**Pressure needed to reach a target minimum optical phonon frequency in YNiBi (half-Heusler)**

At which pressure does the minimum optical phonon frequency of YNiBi (half-Heusler) reach 158.2 cm⁻¹, within 1.0 cm⁻¹? This is answered here by calculations with PBEsol in VASP 6.6.1. Calculations are available only at the following settings: 0, 2, 4 and 8 GPa.

Run one is made at 0 GPa. It gives 152.6 cm⁻¹.
Run one used an extreme setting and fell short of the target. With only one direction left to try, 2 GPa came next and gave 158.7 cm⁻¹.
That result is close enough to the target of 158.2 cm⁻¹, and no further runs are needed.